For TaNbC (P3m1), the strain along [0001] under uniaxial stress is sought at which the volume per atom equals 14.322 Å³, within 0.020 Å³. Calculations with PBE, carried out in VASP 6.6.1, provide the answer. It should be understood that results can be obtained solely at -3, -1.5, 0, +1.5 and +3 %.

The search begins at 0 %, where the value obtained is 14.067 Å³. The next run uses +3 % and gives 14.313 Å³. This setting was chosen because the value so far was too low, and stretching a crystal usually gives it more volume. The deviation from the target is within the tolerance, and the search ends here.